## Screening crystals that contain indium for a target value of the mean nearest-neighbour distance

Using MACE-MPA-0+D3(BJ) in MACE, the mean nearest-neighbour distance is calculated for one candidate after another, in order to find which of 10 crystals that contain indium reaches 1.99 Å within 0.02 Å. The mean atomic mass is known for every candidate and is given in the following table.

```
candidate       structure  mean atomic mass (u)
In2O3                Ia-3                    56
Al2GaIn9Te3Se9       P31m                    94
Al2GaIn3N6           P3m1                    46
AlIn2N3            Cmc2_1                    50
Al2GaIn4P7            R3m                    57
AlGa2In3As3P3        P31c                    69
In8As5P3               P2                    87
GaIn3Se2S2           P3m1                    80
Al2In3N5            I-4m2                    47
GaInSe2              P3m1                    86
```

Earlier results for crystals that contain indium show that those with a higher mean atomic mass mostly have a larger mean nearest-neighbour distance. This guides the choice of candidates.

1. For AlGa2In3As3P3, the first candidate, the calculation gives 2.48 Å.
2. As the value exceeds the target, the next candidate should have a lower mean atomic mass. This is Al2GaIn3N6, at 46 u, which gives 2.00 Å.

This lies within the tolerance, and the crystal is accordingly the one sought.